Here we look for a share of Al replaced by Sn that brings the lattice parameter a of Al2Cu (I4/mcm) to 6.819 Å. The tolerance is 0.040 Å. The runs use PET-OMat-S in UPET. Only a fixed set of settings can be run: 0, 25, 75 and 100 %.

The first run, at 25 %, gives 6.207 Å. The result is too low. To see which way to go, we need a second run. At 0 % we get 6.044 Å. We moved away from the target, so we go the other way. At 100 % we get 6.825 Å. That is within the tolerance, so the search stops here. To hit exactly 6.819 Å, interpolation between the runs suggests about 99.3 %.